We search 17 crystals of space group P4mm for a mean nearest-neighbour distance of 2.423 Å, within 0.030 Å, calculating one candidate at a time with SevenNet-0 in SevenNet.

The mean atomic mass of each candidate is already known and listed below.

```
candidate	mean atomic mass (u)
CaYCuAgO5	42
Fe2Co3Ag3	77
Mn3Fe3Ni2	56
Nb2Al5Cu2Rh5	69
ReMoO6	47
Al2NiCu2Ag	58
TiCr2MoC2	45
NaPb2BiO6	74
TiNbCu2	67
TiVMnCo	53
Re2MoTeO12	49
TaCuW2	153
Pd2SiGe	78
RbNaHI	59
HfTiTaCo9	78
Ba2TiSnO6	54
KSnO3	41
```

Within crystals of space group P4mm, earlier results link a higher mean atomic mass to a larger mean nearest-neighbour distance in most cases. This points the search to the next candidate.

1. The calculation for TiNbCu2, the first candidate, gives 2.607 Å.
2. Since the value exceeds the target, Re2MoTeO12 follows, with a lower mean atomic mass of 49 u. It yields 1.874 Å.
3. The last two results, joined by a straight line, reach the target at a mean atomic mass of about 62 u. Next comes RbNaHI, the closest left at 59 u, which gives 2.716 Å.
4. Based on a straight line through the last two values, the target lies at a mean atomic mass of approximately 56 u. The closest candidate not yet calculated is Mn3Fe3Ni2, at 56 u, and its result is 2.411 Å.

The search stops here, since this crystal meets the requirement. It took four runs.